# Solving for the pressure at which RbLiTa2O6 (R32) reaches a target minimum direct gap

We seek the pressure at which RbLiTa2O6 (R32) has a minimum direct gap of 2.43 eV, within 0.01 eV. The calculations use PBEsol in ABINIT. We can run the calculation at 0, 5, 10 and 20 GPa, and at no other setting.

A run at 0 GPa comes first. It returns 2.30 eV. An extreme setting was tried first. The value there is too low. Only one direction is left open. Setting 10 GPa is run next. It yields 2.51 eV. From the last two runs, a straight line gives about 6.2 GPa. We take 5 GPa, the nearest setting. It returns 2.43 eV. The result is close enough to 2.43 eV. No further run is needed.